# Which of the crystals that contain arsenic meets a set effective hole mass

Among 10 crystals that contain arsenic, we look for an effective hole mass of 0.21 mₑ within 0.01 mₑ. Candidates are run one after another with LDA in CP2K 2026.2. From earlier calculations, the band gap of every candidate is already known:

| candidate | structure | band gap (eV) |
|---|---|---|
| Al2Ga2SbAs3 | Cmm2 | 0.48 |
| Al4GaAs5 | R3m | 1.30 |
| Ca6AsP2I3 | C2/m | 1.40 |
| Ga3AlAs4 | R3m | 0.67 |
| GaB3As4 | P-43m | 0.47 |
| Al2Ga2Sb3As | R3m | 0.38 |
| Al2BAs2P | I-4m2 | 0.71 |
| AlGa3InAs3P2 | Cm | 0.88 |
| Al3GaSb2As2 | Cmm2 | 0.44 |
| Al4Sb3As | P-43m | 0.80 |

For crystals that contain arsenic, earlier results mostly pair a larger band gap with a larger effective hole mass. Candidates are picked with this in mind.

The first candidate is Al2Ga2Sb3As, with an effective hole mass of 0.11 mₑ.

The value lies below the target. Next is Ga3AlAs4, whose band gap of 0.67 eV is larger, and it gives 0.10 mₑ.

Against expectation, Ga3AlAs4 took the value away from the target. Clearly more than band gap matters here, and the search goes on. With the result too low, we turn to AlGa3InAs3P2, which has a larger band gap (0.88 eV). Result: 0.14 mₑ.

A linear estimate based on the last two results gives a band gap of about 1.25 eV. Of the remaining crystals, Al4GaAs5 is closest at 1.30 eV, and its result is 0.20 mₑ.

This crystal is the one sought, so the search ends after four runs.